**Finding the biaxial strain in the (0001) plane that gives Ti7V (P-6m2) a chosen mean nearest-neighbour distance**

Task: find the biaxial strain in the (0001) plane that gives Ti7V (P-6m2) a mean nearest-neighbour distance of 2.8025 Å, within 0.0020 Å. The answer comes from PBEsol calculations done in GPAW 26.7.0. Runs can only be done at -1, 0, +1 and +2 %.

A first run at 0 % gives 2.7946 Å. This is below the target, and one run cannot tell which way to move. A second run at +2 % gives 2.7711 Å. By a linear estimate from the last two runs, the target lies at about -0.7 %. The next run uses the nearest setting, -1 %, and gives 2.8018 Å. This is within the tolerance. The search is complete.